The aim was a minimum direct gap of 1.31 eV for TiGeO4 (Pmmm), within 0.01 eV, by adjusting the strain along [100] under uniaxial stress. All runs were WC calculations in FLEUR. The crystal structures themselves come from an earlier relaxation with PBE. Bear in mind that the only settings available for runs are -2, -1, 0, +1 and +2 %.

To begin with I did a run at 0 % and got 1.25 eV. Too low, then, though from one point there's no telling which way to go. I therefore did a second run at -2 %, which came out at 1.37 eV. A linear estimate from the last two points puts the target at roughly -1.0 %, so the next run was at -1 %, the closest available setting, giving 1.31 eV. That falls within the tolerance, so no further runs were needed.